Which of 11 crystals that contain tantalum has a formation energy of -1.0687 eV/atom, within 0.0500 eV/atom? I calculate the formation energy with PET-MAD-S 1.6 in UPET 0.3.1, one candidate at a time. I list below the mean nearest-neighbour distance of each candidate, as known from earlier calculations.

| candidate | structure | mean nearest-neighbour distance (Å) |
|---|---|---|
| Hf4Ta2NbC7 | C2/m | 2.26 |
| Ti2TaNbSi4 | Pmm2 | 2.59 |
| ZrTaGe2 | Pmmm | 2.70 |
| TaSiGe | I4mm | 2.71 |
| TaNbMoP3 | Amm2 | 2.50 |
| Ta3W | Cmmm | 2.78 |
| TaVGe | P3m1 | 2.57 |
| HfTaCN | P3m1 | 2.23 |
| Ta2NbCN2 | P-6m2 | 2.22 |
| TaNbN2 | Pc | 2.21 |
| TaNbC2 | P4/mmm | 2.24 |

In earlier results for crystals that contain tantalum, the formation energy mostly rises with the mean nearest-neighbour distance, so a larger mean nearest-neighbour distance points to a higher formation energy. I picked candidates on that basis.

Starting with ZrTaGe2, I obtain a formation energy of -0.2958 eV/atom. Too high, so next comes Hf4Ta2NbC7 with a smaller mean nearest-neighbour distance of 2.26 Å, giving -0.9792 eV/atom. That is too high, so I take a crystal with a smaller mean nearest-neighbour distance next: Ta2NbCN2, with 2.22 Å. It gives -1.0713 eV/atom. With this result, the search is complete. This is the crystal I was after.